The aim is a band gap of 3.66 eV for Al2InN3 (Cm), within 0.04 eV, and the setting to vary is the biaxial strain in the (010) plane. Each run is a PBE0@PBE calculation in GPAW. These values rest on structures that had already been relaxed, using PBE rather than the present method. Keep in mind that the only settings I am able to compute are -2.4, -1.2, 0, +1.2 and +2.4 %.

Starting at 0 %, I find 3.46 eV. The result lies below the target, and a second run is needed to find the direction. At -2.4 % it comes out at 3.77 eV. The linear estimate from the last two runs is about -1.5 %. The nearest setting I can use is -1.2 %, and there I obtain 3.66 eV. This is near enough to 3.66 eV, and the search is finished.